We sought the biaxial strain in the (100) plane at which the density of AlIn2N3 (Cmc2_1) reaches 6.096 g/cm³, within 0.009 g/cm³, using PW91 calculations in VASP 6.6.1. The calculations are limited to -2.4, -1.6, -0.8 and 0 %.

The starting point was 0 %, which gave 5.922 g/cm³. So far the result is too low. It is known that stretching a crystal usually lowers its density. The search therefore moves to -1.6 %. There the value is 6.039 g/cm³. The last two runs define a straight line that meets the target at roughly -2.38 %. The nearest setting we could use was -2.4 %, and it gave 6.095 g/cm³. This lies within the tolerance of the target value. No further runs are needed.